Out of 12 films that contain magnesium, one with a surface energy of 0.294 J/m² is sought, within 0.040 J/m². Each candidate is calculated in turn with MACE-MPA-0 in MACE.

The mean nearest-neighbour distance of each candidate is known from earlier calculations:

```
candidate,crystal structure,film,mean nearest-neighbour distance (Å)
Mg10CdPb(10-10),P-62m,14.3 Å,3.124
Mg2CdSeS2(010),Cmc2_1,3.6 Å,2.422
MgScGaO4(11-20),R3m,6.6 Å,1.943
MgZnSe2(11-20),P3m1,6.2 Å,2.468
MgGeN2(010),Pna2_1,10.0 Å,1.896
MgNi2Sn(110),Heusler,4.4 Å,2.600
MgGeO3(0001),R-3,9.2 Å,1.913
MgTe(10-10),wurtzite,11.9 Å,2.765
MgZn2O3(11-20),P3m1,4.8 Å,1.919
Mg2SiO4(010),Pbam,8.8 Å,1.853
Mg2ZnPd(110),Heusler,11.4 Å,2.744
MgZn2HgO4(11-20),P3m1,8.4 Å,1.984
```

Previous results for films that contain magnesium suggest a link: a larger mean nearest-neighbour distance mostly comes with a lower surface energy. The choice of candidates follows this. The search starts with MgZn2HgO4(11-20), which gives 0.653 J/m². Too high. The search moves to a larger mean nearest-neighbour distance and takes Mg2CdSeS2(010) (2.422 Å). Its result is 0.324 J/m². This is the crystal the search was aiming for.